Among 13 crystals of three elements, we searched for one with a band gap of 0.504 eV to within 0.080 eV. Each candidate was calculated in turn with PBE+D3(BJ) as implemented in Quantum ESPRESSO.

The table below lists the formation energy of each candidate, taken from earlier calculations.

| candidate | structure | formation energy (eV/atom) |
|---|---|---|
| ZnGeN2 | R3m | -0.0856 |
| ZnSnBr6 | R3 | -0.9532 |
| LiLaBr4 | R-3m | -1.7419 |
| BiAsSe2 | P3m1 | -0.1885 |
| NaSbTe2 | P4/mmm | -0.3605 |
| ZnPbTe2 | P6_3mc | -0.1592 |
| Ga3InSe4 | Cm | -0.5217 |
| Hg2IO | C2/c | -0.4049 |
| GeSnS4 | P2/m | -0.4249 |
| Sr3BiP | P-6m2 | -0.7362 |
| ZnS3N | C2/m | 0.0715 |
| NaSbTe2 | P3m1 | -0.2465 |
| CdGeCl6 | R3 | -1.0016 |

Earlier results for crystals of three elements show that those with a higher formation energy mostly have a smaller band gap. This trend guides the choice of candidates. We started with BiAsSe2, which gave 0.000 eV. With the result below the target, we turned to Ga3InSe4, whose formation energy of -0.5217 eV/atom is lower. It yielded 0.560 eV. It is therefore the crystal that was looked for. The search required two runs.